We looked for a band gap of 4.48 eV, within 0.20 eV, among 11 crystals of space group R3. One candidate at a time was calculated with TPSS in VASP. The crystal structures had been relaxed beforehand with a different method, PBEsol. The candidates and their known mean atomic mass are listed below.

| candidate | mean atomic mass (u) |
|---|---|
| Si7Ge | 34 |
| FePt3Si4 | 94 |
| LiNb2HO6 | 29 |
| Si3Ge3N8 | 30 |
| Si3Pb3N8 | 58 |
| ScAlO3 | 24 |
| BaTiFe2O6 | 39 |
| SrSiSb | 79 |
| MgCuGeSnO6 | 38 |
| Fe3RuPb4 | 137 |
| Sc3AlO6 | 26 |

Among crystals of space group R3, a higher mean atomic mass mostly goes with a smaller band gap, according to earlier results. We use this to guide the search.

Si3Pb3N8 was calculated first and gave a band gap of 0.31 eV. With the result below the target, we turned to ScAlO3, whose mean atomic mass of 24 u is lower. It yielded 4.62 eV. It is therefore the crystal that was looked for. The search required two runs.